Control of band gap in ZrO2 (P2_1/c) by thickness of a film with (010) faces

At which thickness of a film with (010) faces does the band gap of ZrO2 (P2_1/c) come to 2.42 eV, within 0.01 eV? Calculations with PBE, performed in SIESTA 5.4.2, are used to answer this. Only the following settings can be evaluated: 5.2, 7.9, 10.5 and 13.1 Å.

The first run, at 5.2 Å, gives 2.51 eV.

With the first run at the limit of the range giving too high a value, the remaining settings all lie on one side of it. Of these, 7.9 Å is taken next. The result is 2.41 eV. This is within the tolerance of the target, and the search ends.